We determine the biaxial strain in the (100) plane for which the mean nearest-neighbour distance of MoSeS (Cm) comes to 2.4459 Å, within 0.0007 Å, by a sequence of calculations with PBE+D3(BJ) in VASP. At settings other than 0, +0.5, +1 and +1.5 %, no runs could be done.

The first run, at 0 %, gives 2.4408 Å.

It is known that stretching a crystal usually moves its atoms apart. With the current value too low, the search therefore moves to +1 %, where the result is 2.4474 Å.

The target lies between the results at 0 % and +1 %. The next run is therefore at +0.5 %, between the two, and gives 2.4441 Å.

Between the adjacent settings +0.5 % and +1 % the result passes the target of 2.4459 Å without either value lying within the tolerance. The nearest result is that of +1 %, 2.4474 Å. Interpolating linearly, the target would be reached at about +0.77 %.